Here is our question. Which of 9 crystals of two elements has a minimum direct gap of 5.22 eV, within 0.20 eV? We calculate the minimum direct gap for one candidate at a time, using PBE in FLEUR. Keep in mind how the structures were prepared. They were relaxed earlier with r2SCAN.

Here are the candidates with their mean atomic mass. These values are known in advance.

```
candidate,mean atomic mass (u)
BaSe (rock salt),108.15
ScN (zinc blende),29.48
PtS (P4_2/mmc),113.57
SiSn (wurtzite),73.40
KCl (rock salt),37.27
RbCl (rock salt),60.46
NaCl (rock salt),29.22
CaSe (rock salt),59.52
CuI (zinc blende),95.22
```

Here is a useful pattern from earlier results. Among crystals of two elements, the minimum direct gap is mostly smaller when the mean atomic mass is higher. This guides the search.

First we calculate PtS. The result is 0.47 eV.

The value lies below the target. The next candidate should have a lower mean atomic mass. KCl has 37.27 u, and it gives 5.19 eV.

That is a match. The crystal meets the target of 5.22 eV, and the search ends after two runs.